### Finding the biaxial strain in its plane that gives AlGe2SbS5 (single layer) the wanted mean nearest-neighbour distance

Task: find the biaxial strain in its plane at which the mean nearest-neighbour distance of AlGe2SbS5 (single layer) reaches 2.5287 Å, within 0.0030 Å. Each trial is a SevenNet-l3i5 calculation in SevenNet. Keep in mind that calculations are possible at -1.6, -0.8, 0, +0.8 and +1.6 % only.

Starting at +0.8 %, the result is 2.5806 Å. So far the result is too high, and it is known that stretching a crystal usually moves its atoms apart. The search therefore continues with 0 % and obtains 2.5668 Å.

Next, a linear estimate from the last two runs gives about -2.21 %, so the run is made at -1.6 %. It gives 2.5300 Å. This result lies within the tolerance, and the search ends here.